# Searching films with (110) faces for a chosen ionisation energy

We are looking for a crystal with an ionisation energy of 6.00 eV, within 0.06 eV, among 12 films with (110) faces. The ionisation energy of each candidate is calculated with PBEsol+D3 in GPAW 26.7.0, one by one. The structures themselves were not relaxed in these calculations. That step had been done earlier with PBEsol. The band gap of every candidate is known from previous calculations. Here they are:

| candidate | crystal structure | film | band gap (eV) |
|---|---|---|---|
| BAs(110) | zinc blende | 6.8 Å | 0.447 |
| SiC(110) | zinc blende | 6.2 Å, H-capped | 2.435 |
| InSb(110) | – | 9 Å, Sb at the surface | 0.703 |
| GaN(110) | zinc blende | 9.5 Å | 1.681 |
| Cu4SeO(110) | P-43m | 13.2 Å | 0.405 |
| GaSb(110) | zinc blende | 17.3 Å | 0.407 |
| Na2ZnGeO4(110) | C222_1 | 10.9 Å | 2.679 |
| ZnSnP2(110) | I-42d | 4.0 Å | 1.113 |
| In2SbAs(110) | – | 9 Å, As at the surface | 0.643 |
| ZnS(110) | zinc blende | 9.5 Å | 2.384 |
| BP(110) | zinc blende | 16.0 Å | 0.276 |
| MgSe(110) | zinc blende | 6.3 Å | 2.615 |

For films with (110) faces, earlier results show that band gap and ionisation energy tend to rise together: a larger band gap mostly means a higher ionisation energy. We use this to pick the next candidate.

1. We start with ZnSnP2(110), which comes out at 5.40 eV.
2. Since the value falls short, we look for a larger band gap and choose ZnS(110), with 2.384 eV. Its result is 6.03 eV.

With this result, the search is over: this is the crystal we wanted, found after two runs.